Finding the biaxial strain in the (001) plane at which Mg2Zn5O7 (Cm) reaches a target strain normal to the plane

At what biaxial strain in the (001) plane is the strain normal to the plane of Mg2Zn5O7 (Cm) 2.3 %, to within 0.2 %? We find out with SevenNet-0 calculations in SevenNet 0.13.0. Runs are possible only at -2.4, -1.2, +1.2 and +2.4 %.

The first run, at -1.2 %, gives 1.1 %.

The current result is too low. It is known that a crystal that is stretched in a plane usually gets thinner across it. This points to -2.4 %, which gives 2.2 %. The value falls within the tolerance. No further run is needed.